The task is to find, among 12 crystals of four elements, a crystal whose density is 4.33 g/cm³, within 0.20 g/cm³. Each candidate is calculated in turn with PBE as implemented in VASP.

As a guide, the known values of the mean atomic mass are listed below for each candidate.

```
candidate    structure  mean atomic mass (u)
Ba2CaZr3O9        Amm2                    49
La2Au2GePb        P3m1                   159
Ta2NbSi9C12       P31m                    35
Al5GaAs4P2          Cm                    47
In2AsPO8            C2                    39
Ta3Nb3C4N2          C2                    75
Mg2SiSnN4           Pc                    31
CrFeBP          Pmn2_1                    37
LaY2AlO6          P3m1                    44
BaCuIrAs2        I-4m2                   109
MgZn3Se2S2        P3m1                    55
Zr2GeSn2C3        Cmm2                    66
```

In crystals of four elements, as earlier results show, those with a higher mean atomic mass mostly also have a higher density. The search is directed accordingly. A first calculation for LaY2AlO6 yields 5.48 g/cm³. Because this is too high, the search moves to Mg2SiSnN4, a crystal with a lower mean atomic mass of 31 u. Its result is 4.18 g/cm³. This crystal matches the target of 4.33 g/cm³ within the tolerance and is the one that was looked for.